The aim was to find which of 10 crystals that contain aluminium had a minimum direct gap of 2.6 eV, within 0.1 eV. The minimum direct gap was calculated for one candidate at a time with HSE06@PBE in GPAW. Before these calculations, all structures were relaxed with PBEsol.

The mean atomic mass was available for all candidates before the search and is shown in the following table.

```
candidate          mean atomic mass (u)
Al3Ga4As7 (P1)                    63.16
TaAlO4 (I4_1/amd)                 45.32
Al2In2AsP3 (Pm)                   56.43
Al5InAs6 (Cm)                     58.27
Al3Ga4As7 (C2)                    63.16
Al4SiSnO10 (Amm2)                 25.92
Al2In3As5 (Imm2)                  77.30
YAl6GaN8 (Pm)                     27.04
Al5As4P (Cm)                      46.56
LaAl2BiO6 (Fm-3m)                 49.78
```

In earlier results for crystals that contain aluminium, those with a higher mean atomic mass mostly had a smaller minimum direct gap, and this trend guided the search. The search began with Al2In3As5, whose minimum direct gap came out as 1.1 eV. The result was below the target, and the next candidate was chosen with a lower mean atomic mass. This was Al3Ga4As7 (C2) (63.16 u), which gave 1.8 eV. From the last two results, a straight line pointed to a mean atomic mass of about 47.00 u. The remaining crystal closest to this was Al5As4P, with 46.56 u. Its result was 2.6 eV. The value was within the tolerance, so this crystal was taken as the result of the search.